We are looking for a crystal with an ionisation energy of 5.520 eV, within 0.100 eV, among 16 films with (001) faces. The ionisation energy of each candidate is calculated with PBEsol in Quantum ESPRESSO, one by one. We can start from earlier results, which give the following values of mean nearest-neighbour distance for the candidates.

\begin{tabular}{lrrr}
\hline
candidate & crystal structure & film & mean nearest-neighbour distance (Å) \\
\hline
Ag2CO3(001) & P2\_1/m & 9.8 Å & 1.565 \\
KF(001) & rock salt & 21.2 Å & 2.636 \\
CdS2(001) & Pa-3 & 9.4 Å & 2.265 \\
HfTiO4(001) & P2\_1 & 5.1 Å & 1.886 \\
PdAs2(001) & Pa-3 & 6.0 Å & 2.405 \\
CdSe2O5(001) & C2/c & 13.1 Å & 1.771 \\
CsReO4(001) & I4\_1/amd & 11.0 Å & 1.955 \\
ScInO3(001) & C2/m & 13.1 Å & 2.073 \\
KSbO2(001) & C2/c & 9.2 Å & 2.140 \\
Ca3Mo3S4O8(001) & – & 8 Å, S at the surface & 1.966 \\
PbSO3(001) & Pnma & 6.8 Å & 1.728 \\
Mg2Cd3O5(001) & – & 12 Å, Mg at the surface & 2.195 \\
CsI(001) & rock salt & 15.3 Å & 3.783 \\
SrMgO2(001) & Pnma & 10.8 Å & 2.089 \\
LiNbO3(001) & C2/c & 4.9 Å & 1.852 \\
YVO4(001) & I4\_1/a & 11.1 Å & 1.809 \\
\hline
\end{tabular}

Earlier results for films with (001) faces offer a useful guide: those with a larger mean nearest-neighbour distance mostly have a lower ionisation energy. The first candidate is LiNbO3(001), with an ionisation energy of 6.326 eV. That is too high, so the next pick has a larger mean nearest-neighbour distance: CdS2(001), at 2.265 Å. It gives 4.954 eV. The last two results, joined by a straight line, reach the target at a mean nearest-neighbour distance of about 2.095 Å. Among the remaining crystals, SrMgO2(001) is nearest with 2.089 Å, giving 5.601 eV. This crystal fits the target of 5.520 eV, and the search ends here.